A search among crystals of space group P3m1 that contain copper for a given Fermi velocity

This search looks among 8 crystals of space group P3m1 that contain copper for one with a Fermi velocity of 3.135 ×10⁵ m/s, within 0.300 ×10⁵ m/s. Candidates are calculated one by one with PBEsol in VASP.

The table below shows the mean nearest-neighbour distance for each candidate. The values come from earlier calculations.

| candidate | mean nearest-neighbour distance (Å) |
|---|---|
| Cu2AgIr | 2.58 |
| CoNiCu2 | 2.45 |
| CuHgO2 | 1.99 |
| Co2NiCu | 2.42 |
| CuRh | 2.56 |
| InCuAgSn | 2.61 |
| CuBiTe2 | 2.68 |
| InCuAuSn | 2.66 |

Among crystals of space group P3m1 that contain copper, a larger mean nearest-neighbour distance mostly goes with a higher Fermi velocity. This follows from earlier results and guides the search. Cu2AgIr is the first candidate. It gives 4.931 ×10⁵ m/s. Too high. A crystal with a smaller mean nearest-neighbour distance is next. CoNiCu2 has 2.45 Å and gives 3.197 ×10⁵ m/s. This matches the target of 3.135 ×10⁵ m/s. The search stops with this crystal.